**Screening crystals of space group Cmc2_1 for density**

Calculations with PBE in Quantum ESPRESSO 7.5 determine the density of 10 crystals of space group Cmc2_1, one at a time, until one comes to 3.7 g/cm³, within 0.1 g/cm³. The table lists the known mean atomic mass of every candidate.

```
candidate  mean atomic mass (u)
SiSb2O5                    44.0
CsKSe3                     81.8
Rb2PbO3                    71.0
SiSn2C3                    50.3
K2PbO3                     55.6
Cs2PbO3                    86.8
Bi2SiO5                    65.8
Sc2ZrHfO7                  42.9
Al3AsN2                    30.6
CaFeSO                     36.0
```

Earlier data on crystals of space group Cmc2_1 show that the density is mostly higher where the mean atomic mass is higher. This holds for crystals of space group Cmc2_1 and directs the search.

SiSn2C3 comes first and gives a density of 5.9 g/cm³.

The result exceeds the target. Al3AsN2, whose mean atomic mass is lower at 30.6 u, follows and gives 3.7 g/cm³.

This is the crystal sought. The search took two runs.